## CaAg2S2 (P-3m1): adjusting pressure to reach a wanted onset of strong absorption

The question is at which pressure the onset of strong absorption of CaAg2S2 (P-3m1) reaches 3.505 eV, to within 0.010 eV. We answer it by calculation with r2SCAN in VASP. We should keep in mind that runs can only be made at the following settings: 0, 5, 10 and 20 GPa.

Starting at 5 GPa, we find 3.356 eV.

That is too low, and from one run we cannot tell which way to go. So we try 20 GPa as well, which gives 3.504 eV.

The result is close enough to the target of 3.505 eV, and no further runs are needed.